# The biaxial strain in the (001) plane at which Ba3Al2Sn2 (Immm) reaches a chosen density

The aim of this search is to find the biaxial strain in the (001) plane at which the density of Ba3Al2Sn2 (Immm) reaches 4.479 g/cm³, within 0.008 g/cm³. The question is answered with r2SCAN calculations in VASP 6.6.1. Runs can be carried out only at 0, +0.8, +1.6 and +2.4 %, so the answer has to be found among these settings.

As a starting point, a run at +1.6 % yields 4.530 g/cm³.
So far the value is too high. Since stretching a crystal usually lowers its density, the next setting should lie on the side that corrects this, and +2.4 % was chosen. It gave 4.479 g/cm³.
This result lies close enough to the target, so no further runs are needed.